The question here is at which pressure the density of Ca3H2I4 (I4/mmm) reaches 3.59 g/cm³, within 0.04 g/cm³, and calculations with PBEsol in GPAW are used to answer it. The search is confined to the settings 0, 1.5, 3 and 6 GPa, since these are the only ones at which a run can be made.

Starting at 0 GPa, one obtains 3.09 g/cm³. It is known that pressure raises the density. With the current value too low, this fixes the side on which the search must continue, and the run with 3 GPa returned 3.58 g/cm³. With this value inside the tolerance, the search comes to an end.